Goal: find one of 8 crystals of space group P4/mmm with a band gap of 1.85 eV, within 0.07 eV. Candidates are calculated one by one with HSE06 in PySCF. Before these calculations, all structures had been relaxed with r2SCAN. Each candidate's mean atomic mass is already known. It is listed below.

```json
[
  {"candidate": "Sn3PbSe2S2", "mean atomic mass (u)": 98.2},
  {"candidate": "La2AsN", "mean atomic mass (u)": 91.7},
  {"candidate": "ScInN2", "mean atomic mass (u)": 46.9},
  {"candidate": "GePb3S4", "mean atomic mass (u)": 102.8},
  {"candidate": "ScAlN2", "mean atomic mass (u)": 25.0},
  {"candidate": "K2PdCl4", "mean atomic mass (u)": 46.6},
  {"candidate": "Ge2Sn2TeSe3", "mean atomic mass (u)": 93.4},
  {"candidate": "Sn2Pb2TeSe3", "mean atomic mass (u)": 127.0}
]
```

Among crystals of space group P4/mmm, a higher mean atomic mass mostly goes with a smaller band gap. Earlier results show this, and the search uses it.

1. First candidate: GePb3S4. Result: 0.69 eV.
2. Too low. We pick a candidate with a lower mean atomic mass, ScInN2 (46.9 u). The result is 1.25 eV.
3. This falls short. The next candidate, ScAlN2, has a lower mean atomic mass of 25.0 u. Its result is 1.81 eV.

This is the one that was looked for. The search stops after three runs.